Let's find which strain along [001] under uniaxial stress brings the Fermi velocity of Ca (I4/mmm) to 3.188 ×10⁵ m/s, within 0.005 ×10⁵ m/s. The calculations use PBE in GPAW. Runs exist for -2, -1, 0, +1 and +2 %. Those are the only settings we can pick from.

At -1 %, the first calculation comes out at 3.307 ×10⁵ m/s. The result is too high. To find out which direction helps, we make a second run at +1 %, which comes out at 3.202 ×10⁵ m/s.

We moved in the right direction but fell short, so the next run is further on, at +2 %, giving 3.190 ×10⁵ m/s. That meets the target of 3.188 ×10⁵ m/s within the tolerance. The search took three runs in total.

Putting it all together, this table shows each run in the sequence we did them.

```
strain (%)  mean Fermi velocity (×10⁵ m/s)
-1                                   3.307
1                                    3.202
2                                    3.190
```